Using the unnamed code with PBEsol, I determine at which pressure the lattice parameter b of HfTa3Si4 (Pmmm) is 4.5826 Å, to within 0.0100 Å. I can run the calculations only at the following settings: 0, 5, 10 and 20 GPa.

At 0 GPa, the first calculation yields 4.6524 Å. So far the value is too high. It is known that pressure usually shortens the lattice parameters. I therefore choose 5 GPa as the next setting and obtain 4.5892 Å. That meets the target of 4.5826 Å within the tolerance, and the search ends after two runs.